At which biaxial strain in the (0001) plane does La2SnPbO6 (R-3) attain a band gap of 2.313 eV, within 0.006 eV? PBEsol calculations in Quantum ESPRESSO address this. Runs are available at -1, 0, +1 and +2 % and at no intermediate values.

At 0 %, the initial calculation yields 2.344 eV.

This is too high, and one run does not indicate the direction, so a second run at +2 % follows. It gives 2.273 eV.

A straight line through the last two runs reaches the target near +0.9 %. The nearest available setting, +1 %, gives 2.311 eV.

This value is within the tolerance, and the search stops here after three runs.